Using PBEsol in the unnamed plane-wave code, we look for the share of Cd replaced by Zn that brings the static permittivity of CdCN2 (R-3m) to 17.1, within 0.2. Runs are available at 0, 33.3, 66.7 and 100 % and at no other setting, so the answer must be one of these.

The first run, at 0 %, gives 12.2. Our first choice is the setting at one end of the range, and the result is too low. Only one side is left to search. We continue with 33.3 %, which gives 14.2. If we draw a straight line through the last two results, it hits the target near 82 %. At 66.7 %, the nearest setting, we obtain 16.1. The last step goes the right way but not far enough, so we move on to 100 %. It gives 17.0. The result matches 17.1 within the tolerance, which ends the search.